The aim is to find the biaxial strain in the (10-10) plane at which the mean nearest-neighbour distance of SiC (P6_3mc) equals 1.893 Å to within 0.001 Å. Calculations were performed with PBE in GPAW. Within this data set, the setting takes the values -1, -0.5, 0, +0.5 and +1 % only.

The initial calculation at 0 % yields 1.898 Å. The value obtained so far is too high, and stretching a crystal usually moves its atoms apart. The search therefore moved to −1 %, where the result is 1.886 Å. A linear estimate based on the last two runs gives about −0.42 %. Of the available settings, −0.5 % is closest. It yields 1.892 Å. The result agrees with the target of 1.893 Å within the tolerance, so no further runs were made.